This entry records a search for the share of Sb replaced by Bi that brings the density of B4SbAsP2 (Pmm2) to 5.477 g/cm³, with a tolerance of 0.060 g/cm³. Each run uses PBEsol in VASP 6.6.1. Calculations are available only at 0, 33.3, 66.7 and 100 %.

At 33.3 %, the first calculation gives 5.044 g/cm³. As the result is too low and the direction is not yet known, a further run is made at 0 %. This gives 4.645 g/cm³. A linear estimate from the last two runs puts the target at roughly 69 %. The closest setting available is 66.7 %, and it gives 5.436 g/cm³. As this is within the tolerance around the target, the search ends.